**On the share of S replaced by Se at which NbCu3S4 (P-43m) attains a set band gap**

Sought: the share of S replaced by Se at which the band gap of NbCu3S4 (P-43m) reaches 1.458 eV, within 0.010 eV. This is answered by calculations with PBE in VASP. Only the settings 0, 25, 50, 75 and 100 % can be used for runs.

First, 25 % is tried, giving 1.567 eV. The value is too high, and the direction to go is not yet clear. A second run at 50 % gives 1.459 eV. This result lies within the tolerance, so no further runs are needed. Total: two runs.